Finding the strain along [100] under uniaxial stress at which HfTiSi4 (Amm2) reaches a target mean nearest-neighbour distance

To answer at which strain along [100] under uniaxial stress the mean nearest-neighbour distance of HfTiSi4 (Amm2) reaches 2.5313 Å within 0.0010 Å, runs with PET-OMat-S in UPET 0.3.1 are carried out. Within this work, runs are possible at -1.2, 0, +1.2 and +2.4 % and at no other settings.

The first run, at 0 %, gives 2.5411 Å. It is known that stretching a crystal usually moves its atoms apart. With the present value too high, the next run therefore uses -1.2 %, which yields 2.5318 Å. This is within the tolerance, so the search ends here.